Finding the strain along [001] under uniaxial stress at which MgSe (rock salt) reaches a target minimum direct gap

Target: a minimum direct gap of 2.142 eV for MgSe (rock salt), within 0.010 eV. Setting to vary: strain along [001] under uniaxial stress. Each value is calculated with LDA in CP2K 2026.2. The available settings are 0, +1.2, +2.4 and +3.6 %. No other values can be run.

We start at 0 %. The result is 2.346 eV. The first run used the setting at one end of the range, and its value came out too high. Only settings on one side remain, so +2.4 % is next. It gives 2.145 eV. Close enough. The search stops after two runs.